A search of crystals that contain niobium for a prescribed electronic permittivity

Calculations with PBEsol in Quantum ESPRESSO are made, one candidate after another, to find which of 13 crystals that contain niobium reaches an electronic permittivity of 23.964 within 0.200.

Listed below is the minimum direct gap of each candidate, as found in earlier calculations.

| candidate | structure | minimum direct gap (eV) |
|---|---|---|
| NaNbO3 | R3c | 2.7 |
| NbAg3Se4 | P-43m | 1.8 |
| KBaZrNbO6 | F-43m | 2.3 |
| CsNbO3 | P4mm | 2.6 |
| LiNbO3 | R-3 | 4.0 |
| NaNbO3 | Amm2 | 2.9 |
| RbNbO3 | P4mm | 2.6 |
| LiNbO2 | P6_3/mmc | 1.7 |
| NbCoSn | half-Heusler | 1.3 |
| KNbO3 | P4mm | 2.4 |
| NbCu3S4 | P-43m | 2.1 |
| NaNbO3 | P4mm | 2.6 |
| Na3NbS4 | P-43m | 3.0 |

Earlier results for crystals that contain niobium show that those with a larger minimum direct gap mostly have a lower electronic permittivity. This guides the choice of candidates. The first candidate is LiNbO3, for which the electronic permittivity comes out as 4.498. A smaller minimum direct gap is called for, as the last value was too low. For LiNbO2, with a minimum direct gap of 1.7 eV, the calculation gives 8.535. Being too low, this result points to a crystal with a smaller minimum direct gap. The choice falls on NbCoSn (1.3 eV), which yields 23.893. The search thus ends with this crystal, whose value matches the target of 23.964 within the tolerance.